Search over biaxial strain in its plane for a target band gap in WMoO6 (single layer)

Using PBE in VASP, the biaxial strain in its plane is varied until the band gap of WMoO6 (single layer) lies within 0.020 eV of 1.134 eV. The available settings were limited to -0.8, 0, +0.8 and +1.6 %.

The first run, at 0 %, gives 1.252 eV. A second run at +0.8 % is needed, because the value is too high and one point alone does not show the direction. It gives 1.379 eV. A straight line through the last two runs reaches the target at about −0.74 %. The nearest available setting is −0.8 %, which gives 1.130 eV. This is within the tolerance, and the search ends after three runs.